The aim is a lattice parameter a of 4.087 Å (tolerance 0.005 Å) for NiO (rock salt), to be reached by adjusting the pressure. All runs are carried out with LAMMPS 22 Jul 2025 at the rigid-ion Morse level. No settings other than 0, 5, 10, 15 and 20 GPa are available for runs.

The initial run is carried out at 0 GPa and gives 4.190 Å. So far the value is too high. It is known that pressure usually shortens the lattice parameters, and the search is therefore moved to 10 GPa, where 4.126 Å results. The last two runs, joined by a straight line, put the target at roughly 16.1 GPa. The run is made at 15 GPa, the nearest available setting, and gives 4.100 Å. Since the target was approached but not reached, the search is continued to 20 GPa, where 4.075 Å is obtained. No available setting gives a result within the tolerance. The target of 4.087 Å lies between the results for 15 GPa and 20 GPa, which are neighbouring settings, but neither result is close enough. The closest is obtained at 20 GPa, with 4.075 Å. A straight line between the two results reaches the target at about 17.6 GPa.